## Finding the biaxial strain in the (0001) plane that gives TaNb5C6 (R32) a target density

At which biaxial strain in the (0001) plane does the density of TaNb5C6 (R32) reach 7.82 g/cm³, within 0.01 g/cm³? You answer this with PBEsol calculations in VASP. Only the settings -1.5, -1, -0.5 and 0 % are available for runs.

A first calculation at 0 % gives 7.69 g/cm³.

So far the result is too low. We know that stretching a crystal usually lowers its density. This tells us which side to search, and the next run uses -0.5 %, which gives 7.76 g/cm³.

From a linear estimate, the target lies at about -0.93 %. You run the nearest setting, -1 %, which gives 7.82 g/cm³.

This lies within the tolerance, so the search stops.